The target is a strain normal to the plane of -0.39 % for CaMgFeH6 (F-43m), with a tolerance of 0.09 %. We vary the biaxial strain in the (110) plane and calculate each setting with PBEsol in GPAW 26.7.0. The choice is limited to -1.5, -0.75, +0.75 and +1.5 %. Runs at other settings are not possible.

Our starting point is -1.5 %, which gives 0.89 %.

The result so far is too high, and a crystal that is stretched in a plane usually gets thinner across it. On that basis the search continues with +0.75 %, which returns -0.42 %.

The result lies within the tolerance, which completes the search after two runs.

For reference, interpolating between runs gives about +0.698 % as the setting for exactly -0.39 %.